Crystals that contain zirconium: selection by volume per atom

This search covers 14 crystals that contain zirconium. The target is a volume per atom of 28.19 Å³, within 0.70 Å³, calculated with PBE in VASP for one candidate at a time. Each candidate's mean atomic mass is known beforehand and given in the table.

```
candidate                  mean atomic mass (u)
Zr2BiP2 (I4/mmm)                          90.68
ZrBr3 (P-31m)                             82.73
ZrTa3N4 (Pmmm)                            86.26
Zr2Br3Cl (P-6m2)                          76.27
Zr2C3 (R-3c)                              43.70
ZrH6 (P4/mmm)                             13.90
Zr2Br (antifluorite)                      87.45
ZrNb2B4 (Immm)                            45.75
ZrSnTe4 (F-43m)                          120.06
RbZrBr2 (P4/mmm)                          84.12
ZrTi2B3 (P-3m1)                           36.56
ZrTi2C3 (I4/mmm)                          37.17
KZrCl3 (cubic perovskite)                 47.33
Zr2NbC2 (P6/mmm)                          59.88
```

Within crystals that contain zirconium, earlier data show that crystals with a higher mean atomic mass mostly also have a larger volume per atom. This is used to direct the search. For the first candidate, Zr2NbC2, the volume per atom is found to be 19.96 Å³. As the value is below the target, Zr2BiP2 is tried next, having a higher mean atomic mass (90.68 u). It yields 20.77 Å³. Since the result is too low, ZrSnTe4 is chosen next for its higher mean atomic mass of 120.06 u. The result is 28.87 Å³. This lies within the tolerance of the target, and the crystal is the one looked for. The search ends after three runs.